### Target strain normal to the plane of Ag2Se (P2_12_12_1): scan over biaxial strain in the (001) plane

We searched for the biaxial strain in the (001) plane that brought the strain normal to the plane of Ag2Se (P2_12_12_1) to -2.58 %, within 0.30 %, using PBEsol calculations in VASP 6.6.1. The available settings were -1.5, -0.75, +0.75 and +1.5 %, and no runs were made at other values.

A first run was made at -0.75 %. It gave 1.46 %. Because a crystal that is stretched in a plane usually gets thinner across it, a value that was too high pointed towards +0.75 %. The run at +0.75 % gave -1.30 %. From the last two runs, a linear estimate placed the target near +1.45 %. We used the closest available setting, +1.5 %, and obtained -2.42 %. That result was close enough to -2.58 %, so the search stopped after three runs.